Tuning the volume per atom of Ta2NbCo8Mo (P3m1) by biaxial strain in the (0001) plane

Using PET-OMat-S in UPET 0.3.1, I searched for the biaxial strain in the (0001) plane at which Ta2NbCo8Mo (P3m1) has a volume per atom of 12.747 Å³, within 0.020 Å³. I can only run the calculation at the following settings: 0, +0.8, +1.6 and +2.4 %.

A first calculation at 0 % gives 12.492 Å³. So far the value is too low. Since stretching a crystal usually gives it more volume, I moved to +1.6 %, which gives 12.743 Å³. With this result the search is finished, after two runs in total.